Here we search among 13 crystals of three elements for a maximum zone-centre phonon frequency without LO shift of 260.7 cm⁻¹. A result within 10.0 cm⁻¹ counts as a match. We calculate the candidates one after another with PBEsol in GPAW.

The following table gives one value per candidate: its mean nearest-neighbour distance, as found in earlier calculations.

```
candidate  structure  mean nearest-neighbour distance (Å)
In2PN         Pmn2_1                                 2.25
TaNbP4            Cm                                 2.45
Ca3CS          Pm-3m                                 2.63
NaAgF2          R-3m                                 2.33
TaAlRu2       P4/mmm                                 2.65
SrCaF4          R-3m                                 2.38
NaGaTe2       I4/mcm                                 2.83
MgZn2Se3        P3m1                                 2.46
SnPbTe2         R-3m                                 3.16
SiPbC2         P-4m2                                 2.01
GeSnPb2        P-4m2                                 2.79
Hg2TeSe         P3m1                                 2.70
ZrAlCu2      Heusler                                 2.67
```

Let us use what is already known about crystals of three elements. For these crystals, earlier results show that a larger mean nearest-neighbour distance mostly comes with a lower maximum zone-centre phonon frequency without LO shift, and this helps us decide which candidate to try. Our first choice is TaNbP4, and the calculation gives 446.1 cm⁻¹. Since the value exceeds the target, the next candidate should have a larger mean nearest-neighbour distance. The calculation for GeSnPb2, whose mean nearest-neighbour distance is 2.79 Å, gives 174.2 cm⁻¹. From a straight line through the two most recent results, we aim for a mean nearest-neighbour distance of about 2.68 Å. The nearest candidate left is ZrAlCu2, at 2.67 Å, and the calculation gives 264.4 cm⁻¹. This falls within the tolerance, so the search is complete after three runs, and this crystal is our answer.